Matching a target minimum direct gap within crystals of space group P1

I search 9 crystals of space group P1 for a minimum direct gap of 1.3 eV ± 0.1 eV, calculating one candidate after another with r2SCAN in GPAW 26.7.0. I start from the volumes per atom of the candidates, which earlier calculations provide:

```
candidate    volume per atom (Å³)
ZnCu2SnSe3S                 22.26
Ge2SnS2O4                   17.80
SiGeO4                      17.88
Al5Ga3As8                   22.93
ZrGe2S2O4                   17.49
ZrZnCu2Se3S                 22.24
TiGe2S2O4                   17.69
Si11GeN16                   10.66
SiGeSnO6                    14.33
```

Earlier results for crystals of space group P1 show that those with a larger volume per atom mostly have a smaller minimum direct gap. I use this to guide the choice.

1. I start with TiGe2S2O4, which gives 2.7 eV.
2. The result is above the target. Next is ZrZnCu2Se3S, whose volume per atom is larger at 22.24 Å³. It gives 1.4 eV.

This is the crystal I was looking for, so the search ends here.